# Adjusting biaxial strain in the (001) plane to reach a target density in TiVP4O14 (P1)

The question is: what biaxial strain in the (001) plane brings the density of TiVP4O14 (P1) to 2.727 g/cm³, to within 0.006 g/cm³? The calculations use PET-OMat-S in UPET. The available settings are -2, -1, 0, +1 and +2 %. Values between them cannot be run.

Run 1 is at 0 % and gives 2.759 g/cm³. The next run uses +2 % and gives 2.696 g/cm³. This choice follows from two facts: the value so far is too high, and stretching a crystal usually lowers its density. A straight line through the last two runs reaches the target at about +1.0 %. The nearest available setting is +1 %, and it gives 2.730 g/cm³. The value is close enough to the target of 2.727 g/cm³, so no further run is needed.